# Locating the strain along [001] under uniaxial stress that yields a desired transverse strain for Ni2PtIrSi4 (Pm)

At which strain along [001] under uniaxial stress does the transverse strain of Ni2PtIrSi4 (Pm) reach -0.321 %, within 0.030 %? We answer this with PBEsol calculations in VASP 6.6.1. Calculations are available only at -1, -0.5, +0.5 and +1 %.

The search begins at -1 %, with a result of 0.318 %. -0.5 % is chosen next because the value is too high and a crystal that is stretched in one direction usually shrinks across it. This run gives 0.159 %. A straight line through the last two runs reaches the target at about +1.01 %. The nearest available setting, +1 %, gives -0.311 %. This value falls inside the tolerance, which concludes the search.

Below, the runs appear in the order in which they were made.

| strain (%) | transverse strain (%) |
|---|---|
| -1 | 0.318 |
| -0.5 | 0.159 |
| 1 | -0.311 |